**Distance to the site's neighbours of PtSi (Pnma) as a function of share of Si replaced by Sn**

At which share of Si replaced by Sn does PtSi (Pnma) reach a distance to the site's neighbours of 2.7349 Å, within 0.0020 Å? This is determined by calculations with PET-OMAD-S in UPET 0.3.1. Runs exist for 0, 6.25, 12.5 and 25 % only. Other settings are not covered.

The first run, at 0 %, gives 2.6003 Å. The search started at an end of the setting range. That run gave a value below the target, so the remaining candidates all lie on one side of it. 12.5 % is next and gives 2.7402 Å. The target falls between the values obtained at 0 % and 12.5 %, so the next run is at 6.25 %. Result: 2.7353 Å. The result matches 2.7349 Å within the tolerance. The search ends after three runs.